At which biaxial strain in its plane does the electron affinity of LiBiCl4 (single layer) reach 4.656 eV, within 0.008 eV? Calculations with PBE in GPAW answer the question. Calculations are available only at -1.5, -0.75, 0, +0.75 and +1.5 %.

At -0.75 %, the first calculation gives 4.575 eV. This is below the target. One run does not show which way to go, so a second run is made at -1.5 %. It gives 4.529 eV.

A straight line through the last two runs reaches the target at about +0.57 %. The nearest available setting is +0.75 %, which gives 4.658 eV. This meets the target of 4.656 eV within the tolerance, which ends the search.